At what biaxial strain in the (0001) plane does the volume per atom of AlGa4As3N2 (R3m) reach 18.2 Å³, within 0.1 Å³? Calculations with r2SCAN in VASP 6.6.1 answer this. Runs are possible only at -1, 0, +1 and +2 %.

A first calculation at 0 % gives 17.7 Å³. So far the result is too low. We know that stretching a crystal usually gives it more volume. That points to +1 %, which gives 18.0 Å³. The linear estimate from the last two runs is about +1.7 %. We take +2 %, the nearest available, and obtain 18.3 Å³. The target is 18.2 Å³, and this result lies within the tolerance. We stop here.